At what biaxial strain in the (0001) plane does CoNiMoSi3 (R3m) arrive at a density of 6.18 g/cm³, give or take 0.01 g/cm³? The search below answers this with PET-OMAD-S calculations in UPET. Runs are available at -0.8, 0, +0.8 and +1.6 % and at no other settings.

The first run, at +1.6 %, gives 6.09 g/cm³. So far the result is too low. Physics offers a guide here: stretching a crystal usually lowers its density. Following that hint, the next run uses +0.8 % and yields 6.14 g/cm³. A linear estimate from the last two runs points to roughly +0.16 %, so the next run uses the nearest available setting, 0 %, and yields 6.18 g/cm³. The result sits close enough to the target to count as a hit, and the search finishes after three runs.